Finding the share of In replaced by Al at which In4Sb3N (P-43m) reaches a target formation energy

We want to know at which share of In replaced by Al the formation energy of In4Sb3N (P-43m) comes to -0.034 eV/atom, allowing 0.020 eV/atom either way. MACE-MPA-0 calculations in MACE 0.3.16 will tell us. The settings you can choose from are 0, 25, 50, 75 and 100 %, and nothing in between can be run.

The first run, at 50 %, gives -0.106 eV/atom. That is too low. One run does not show which way to go, so the second run is at 0 %. It gives 0.055 eV/atom.

The linear estimate from the last two runs is about 28 %. Of the available settings, 25 % is nearest. It gives -0.036 eV/atom. The result is within the tolerance, and the search is finished after three runs.